Finding the right share of P replaced by As for a target density of AlP (zinc blende)

We want to find the share of P replaced by As at which AlP (zinc blende) has a density of 2.300 g/cm³, to within 0.060 g/cm³. The calculations use PBE in SIESTA 5.4.2. Keep in mind that the runs are limited to 0, 25, 50, 75 and 100 %.

At 50 %, the first result is 2.948 g/cm³. The value is too high, and one run alone does not show the direction, so we add a run at 100 %. Result: 3.532 g/cm³. The value moved away from the target, so the next run is at 25 %, in the opposite direction, giving 2.622 g/cm³. The direction was right, but we are not there yet. At 0 %, further on, we get 2.273 g/cm³. This lands close enough to 2.300 g/cm³, and we stop.